We searched among 11 crystals of space group Cm for one with a density of 4.72 g/cm³, within 0.10 g/cm³, calculating the density with r2SCAN in VASP 6.6.1 for one candidate at a time.

For all candidates, the mean atomic mass is available in advance and is summarized below.

```
candidate       mean atomic mass (u)
Al2In4SbP5                        66
MgTiO3                            24
Si2GeSnC2                         45
Ga4As3F3                          56
Al2GaCd3As3Se3                    77
Zn2CdHgTe4                       119
InB2Bi2As                        105
Y3Ga2In3N8                        54
Ag2HgSnSe2S2                      95
Ti2SiGe3                          57
Si3Ge2Sn3                         73
```

Since earlier results for crystals of space group Cm show that a higher density is mostly found where the mean atomic mass is higher, the search was directed accordingly. We began with Al2GaCd3As3Se3, for which the calculation yields 5.02 g/cm³. The value exceeds the target, and we therefore selected Si3Ge2Sn3, whose mean atomic mass of 73 u is lower. Its calculation gives 4.67 g/cm³. This crystal is therefore the one sought, and the search ended after two runs.